The aim was to identify the share of Sn replaced by Ti at which SnO2 (Pa-3) has a formation energy of −2.8512 eV/atom, within 0.0600 eV/atom. To this end, PBE calculations were carried out with VASP. The available settings are restricted to 0, 25, 50, 75 and 100 %.

The search was started at 0 %, where −1.5420 eV/atom was found. The first run sat at the edge of the available settings and exceeded the target. The search therefore moved inward to 50 %, where the result was −2.1777 eV/atom.

A further step in the same direction was taken to 100 %, because the previous one had fallen short. This gave −2.8254 eV/atom. With this value, the target is reproduced within the tolerance, and the search was terminated.